Question: which of 16 crystals that contain hafnium has a density of 12.7 g/cm³, within 0.3 g/cm³? The density is calculated with PET-MAD-S 1.6 in UPET 0.3.1, one candidate at a time. The table gives the known mean atomic mass for every candidate.

| candidate | mean atomic mass (u) |
|---|---|
| CaHfMoO6 (F-43m) | 45.61 |
| HfNbWN3 (Imm2) | 82.88 |
| HfSiGe2O8 (Cmm2) | 39.99 |
| ZrHf2TiN4 (Cm) | 69.01 |
| ScHfN2 (P4/nmm) | 62.87 |
| Hf2NbCN2 (Imm2) | 81.65 |
| Hf2MoN3 (P-3m1) | 82.49 |
| Hf2Mo3SiCN3 (Imm2) | 72.69 |
| LuHfNbAl (Pmm2) | 118.34 |
| HfSnPb2O6 (R3m) | 80.76 |
| Zr3HfRe8 (P3m1) | 161.82 |
| HfTa3C4 (Pmmm) | 96.17 |
| Hf5CN4 (R-3m) | 96.05 |
| Hf2NbN3 (P-3m1) | 81.98 |
| HfTiN2 (Pmmn) | 63.59 |
| HfAgGe (I4/mmm) | 119.66 |

For crystals that contain hafnium, earlier results suggest that the density is mostly higher where the mean atomic mass is higher, so the choice follows the mean atomic mass. The first candidate, ZrHf2TiN4, gives 10.2 g/cm³. Since the result falls short of the target, the next candidate is chosen with a higher mean atomic mass. This is HfTa3C4, with a mean atomic mass of 96.17 u, and its calculation yields 14.0 g/cm³. Linear estimate: a mean atomic mass of about 86.88 u. Nearest remaining candidate HfNbWN3 (82.88 u), result 12.6 g/cm³. That matches the target of 12.7 g/cm³, so this is the crystal sought, found after three runs.